# Screening crystals of space group P3m1 for a target formation energy

The task is to pick out, among 14 crystals of space group P3m1, one with a formation energy of 0.1666 eV/atom, within 0.0400 eV/atom. Each candidate is calculated in turn with r2SCAN in the unnamed code. For every candidate, the mean nearest-neighbour distance is known from previous calculations, as the following table shows.

| candidate | mean nearest-neighbour distance (Å) |
|---|---|
| CdHgTeSe | 2.720 |
| Zn3Cd3Se2S4 | 2.432 |
| WMoSiB | 2.332 |
| Y3ScAl4In4N12 | 2.205 |
| Al5InPN5 | 1.926 |
| ZnBeTeSe | 2.346 |
| Ru2SiGe3 | 2.428 |
| ScIn3N4 | 2.137 |
| Ni2CuPb | 2.579 |
| TaWMoN3 | 2.182 |
| Al2In4As5P | 2.525 |
| Zn5CdSe2S4 | 2.363 |
| InAg | 2.933 |
| AlAgTe2 | 2.762 |

For crystals of space group P3m1, previous calculations show that those with a larger mean nearest-neighbour distance usually also have a higher formation energy, and the search makes use of this trend.

The calculation begins with WMoSiB and returns -0.0535 eV/atom.

Being too low, the result points towards a larger mean nearest-neighbour distance, so Ru2SiGe3 is tried next. Its mean nearest-neighbour distance is 2.428 Å, and it yields 0.1675 eV/atom.

The result sits close enough to the target to settle the matter, and the search ends with this crystal after two runs.